This exercise looks for a volume per atom of 12.7 Å³, within 0.4 Å³, among 9 crystals that contain aluminium. Candidates are run one after the other with revTPSS in VASP.

The mean atomic mass needs no new calculation. Its values for all candidates are:

<table>
<tr><th>candidate</th><th>structure</th><th>mean atomic mass (u)</th></tr>
<tr><td>Al2SbAs</td><td>R3m</td><td>62.66</td></tr>
<tr><td>AlGa4As5</td><td>I-4</td><td>68.05</td></tr>
<tr><td>AlSb</td><td>R-3m</td><td>74.37</td></tr>
<tr><td>LaYAl2O6</td><td>P-3m1</td><td>37.78</td></tr>
<tr><td>LiAl3</td><td>Cu3Au type</td><td>21.97</td></tr>
<tr><td>Cs2AlAgH6</td><td>Fm-3m</td><td>40.67</td></tr>
<tr><td>Al2In3BN6</td><td>Cm</td><td>41.11</td></tr>
<tr><td>Al3Ga3WO12</td><td>R3</td><td>35.05</td></tr>
<tr><td>Al4CoNiRu2</td><td>R-3m</td><td>53.46</td></tr>
</table>

The search is guided by earlier results for crystals that contain aluminium: where the mean atomic mass is higher, the volume per atom is mostly larger too. Starting with Al3Ga3WO12, we get 9.6 Å³. We need a higher value and therefore a higher mean atomic mass. The next candidate, Al2In3BN6 (41.11 u), yields 12.2 Å³. The result falls short of the target. We pick a crystal with a higher mean atomic mass, Al4CoNiRu2 at 53.46 u, and obtain 12.4 Å³. This is the crystal the search was looking for.